Which of 11 crystals that contain platinum has a mean nearest-neighbour distance of 2.47 Å, within 0.02 Å? We calculate the mean nearest-neighbour distance for one candidate at a time with PBEsol in VASP. We already know the mean atomic mass of each candidate, collected in the table below.

```
candidate,mean atomic mass (u)
Ti2PtIrSi4 (Pm),74
Al2Ni3Pt3 (Fmmm),102
Nb2NiPtSi2 (P2_1/m),83
Pt2Si3 (P-3m1),95
CaPt3O6 (Cmmm),72
Cu2AgPt (P4/mmm),108
PtH4 (I4_1md),40
Pt2WMo (Pmm2),167
Nb5Pt3Si8 (Pm),80
Na2ZnPt (P4/mmm),77
Pt4SiGe (Pmn2_1),147
```

Looking at earlier results for crystals that contain platinum, a higher mean atomic mass usually comes with a larger mean nearest-neighbour distance. The search makes use of this.

1. First up is Nb2NiPtSi2, which gives 2.41 Å.
2. That is too low, so we turn to a crystal with a higher mean atomic mass: Pt2Si3, whose mean atomic mass is 95 u. It gives 2.47 Å.

So this crystal is the one sought, found in two runs.